### Which of the crystals of space group P4/mmm has the formation energy I am after

I am searching 10 crystals of space group P4/mmm for a formation energy of -2.06 eV/atom, within 0.10 eV/atom, calculating one candidate at a time with r2SCAN in GPAW.

I collected the mean nearest-neighbour distance of the candidates from earlier calculations:

```
candidate    mean nearest-neighbour distance (Å)
Sn2Pb2TeSe3                                3.093
Zn3SnTe4                                   2.833
LaTiSO2                                    2.240
ZrHfO4                                     2.193
BiSb                                       3.171
HfTaSi2                                    2.614
Pb2TeSe                                    3.180
Ba2ZrTiO6                                  2.185
CsPbIF2                                    2.863
TiSnPb2O6                                  2.139
```

Among crystals of space group P4/mmm, a larger mean nearest-neighbour distance has mostly gone with a higher formation energy in earlier results, so I let that guide the choice.

I started with HfTaSi2 and got -0.32 eV/atom. Above target. Next candidate: TiSnPb2O6, mean nearest-neighbour distance 2.139 Å, which is smaller. It gives -2.02 eV/atom. Close enough to -2.06 eV/atom. This is the one.